Among 10 crystals of space group C222, which one reaches a mean nearest-neighbour distance of 2.6243 Å, within 0.0300 Å? Calculations with PBE in CP2K go through them one at a time.

The table below gives the known mean atomic mass of each candidate.

| candidate | mean atomic mass (u) |
|---|---|
| Hf2GeO6 | 58 |
| ZrGe3O8 | 36 |
| Zr2HfSnO8 | 51 |
| Al4Ni2W3 | 86 |
| Zr2HfSiO8 | 43 |
| Ti2TaVSi4Ge4 | 61 |
| Zr2HfGeO8 | 47 |
| Ta4Al11Ni | 67 |
| ZrHf2TiO8 | 52 |
| HfGe2SnO8 | 48 |

For crystals of space group C222, earlier data suggest the mean atomic mass and the mean nearest-neighbour distance mostly rise together: a higher mean atomic mass usually means a larger mean nearest-neighbour distance. This steers the search.

For the first candidate, Zr2HfSiO8, the calculated mean nearest-neighbour distance is 1.9296 Å. The result is below the target. Moving to a higher mean atomic mass, we try Ta4Al11Ni (67 u), which gives 2.6689 Å. A straight line through the last two results puts the target at a mean atomic mass of about 66 u. Of the crystals left, Ti2TaVSi4Ge4 comes nearest, at 61 u, and gives 2.5722 Å. Result: no crystal found. The expected mean atomic mass is somewhere between 61 u and 67 u, going by the data so far and the rule used to pick candidates. No untried candidate lies in that interval. For reference, the closest value came from Ta4Al11Ni: 2.6689 Å.